For B2SbAs (R3m), I searched for the strain along [0001] under uniaxial stress that sets its volume per atom to 15.80 Å³, within 0.01 Å³, using PBEsol in Quantum ESPRESSO. Only the following settings could be computed: -0.75, 0, +0.75 and +1.5 %.

My first run, at 0 %, gives 15.71 Å³. So far the value was too low. It is well established that stretching a crystal usually gives it more volume, so the next setting to try was +0.75 %, and it gave 15.80 Å³. That result lies within the tolerance, so two runs were all it took.